We looked for a crystal among 12 crystals of space group Amm2 whose volume per atom is 24.2 Å³, within 0.5 Å³, calculating one candidate at a time using PBEsol in Quantum ESPRESSO.

For each candidate the mean atomic mass is already known. It is listed here.

```
candidate	mean atomic mass (u)
KScSn2O6	42
Co4Ru2WMo	90
Al2GaInAs3P	62
GaIn3P4	67
Al2Ga2As3P	56
NbWO5	51
Hf2In3Au3	162
Al2GaInN4	37
TiAl2CoNi2	46
Sr2HfTiO6	50
CoNiB2	35
VIn2PO8	37
```

Earlier data on crystals of space group Amm2 point the way here. Those with a higher mean atomic mass mostly show a larger volume per atom.

Starting with Al2GaInAs3P, the calculated volume per atom is 23.4 Å³. Below the target, so the search turns to a higher mean atomic mass. For GaIn3P4, with a mean atomic mass of 67 u, the result is 24.0 Å³. The search is finished: this is the crystal that was sought, found after two runs.